This study searches for the isotropic strain that brings the pressure of Ga2O3 (corundum) to 27.18 GPa, to within 1.00 GPa, using LDA calculations in the unnamed plane-wave code. Runs can be performed at -3, -2.25, -1.5 and -0.75 %, and at no settings in between.

We start at -2.25 %, where the calculation yields 19.10 GPa. At this point the result is too low. It is known that compressing the lattice raises the pressure. This points the search toward -3 %, where the value is 26.92 GPa. The value is close enough to the target, and the search ends after two runs.